## The biaxial strain in the (001) plane at which KSbS2 (C2/c) reaches a chosen density

The question is which biaxial strain in the (001) plane gives KSbS2 (C2/c) a density of 2.980 g/cm³, to within 0.007 g/cm³, and it is answered by AM05 calculations in SIESTA. Here the available settings are -0.75, 0, +0.75 and +1.5 %, and results exist for no others.

The search opens with a run at 0 %, which gives 3.041 g/cm³. We know that stretching a crystal usually lowers its density. With the value so far too high, this tells us to continue with +0.75 %, and that run yields 3.004 g/cm³. A linear estimate based on the last two runs gives about +1.24 %. The nearest possible setting, +1.5 %, yields 2.967 g/cm³. Although 2.980 g/cm³ falls between the results for the neighbouring settings +0.75 % and +1.5 %, neither of them comes within the tolerance, so the search ends without a match. Of the two, +1.5 % comes closest with 2.967 g/cm³, and interpolating linearly between them puts the target near +1.24 %.

Taken together, the runs described so far are these, listed in the order in which they were performed:

```
strain (%)	density (g/cm³)
0	3.041
0.75	3.004
1.5	2.967
```